# Search among crystals of three elements for a given maximum zone-centre phonon frequency without LO shift

Which of 14 crystals of three elements has a maximum zone-centre phonon frequency without LO shift of 550 cm⁻¹, within 30 cm⁻¹? Candidates are calculated one at a time with PBE+D3(BJ) in ABINIT 10.8.3. Each candidate's volume per atom, as obtained in earlier calculations, is given here.

| candidate | structure | volume per atom (Å³) |
|---|---|---|
| Cs2SnI6 | Fm-3m | 43.71 |
| SiPbP2 | R3m | 25.44 |
| LiHO | P4/nmm | 8.42 |
| In2SeS | P-6m2 | 27.75 |
| AlPS4 | P-42c | 23.40 |
| SiCO4 | Cmmm | 7.77 |
| AuSbS2 | P4mm | 21.63 |
| CdSnS2 | R3m | 26.97 |
| AlInS3 | Cm | 20.72 |
| In2SbP | P-4m2 | 30.14 |
| ZnSn3O4 | I4mm | 17.13 |
| In2SeS | P-3m1 | 27.92 |
| Ga2TeSe | P3m1 | 27.11 |
| Al2SeS | P-6m2 | 22.95 |

In earlier results on crystals of three elements, volumes per atom and maximum zone-centre phonon frequencies without LO shift mostly move in opposite directions, a larger volume per atom going with a lower maximum zone-centre phonon frequency without LO shift. The search relies on this.

The search starts with SiCO4, whose maximum zone-centre phonon frequency without LO shift comes out as 995 cm⁻¹.

Next, with a larger volume per atom: LiHO (8.42 Å³), giving 3769 cm⁻¹.

Against the rule of thumb, LiHO moved the result away from the target. Volume per atom alone does not decide, and the search goes on. To lower the result, Cs2SnI6 is tried, with a larger volume per atom of 43.71 Å³. It gives 154 cm⁻¹.

To raise the result, In2SeS (P-3m1) is tried, with a smaller volume per atom of 27.92 Å³. It gives 281 cm⁻¹.

Next, with a smaller volume per atom: SiPbP2 (25.44 Å³), giving 536 cm⁻¹.

With this crystal the target 550 cm⁻¹ is met, and the search ends after five runs.